At what share of In replaced by Al does the effective electron mass of ScIn2N3 (Cc) reach 0.308 mₑ, to within 0.010 mₑ? We answer this with calculations using PBE in GPAW 26.7.0. Calculations can only be run at the following settings: 0, 25, 50, 75 and 100 %.

The first calculation is made at 50 % and gives 0.345 mₑ.

That value is too high, but a single run does not show in which direction to move. A second run at 0 % gives 0.271 mₑ.

A straight line through the last two runs reaches the target at about 25 %. The nearest available setting is 25 %, which gives 0.303 mₑ.

That is within the tolerance, so the search finishes after three runs.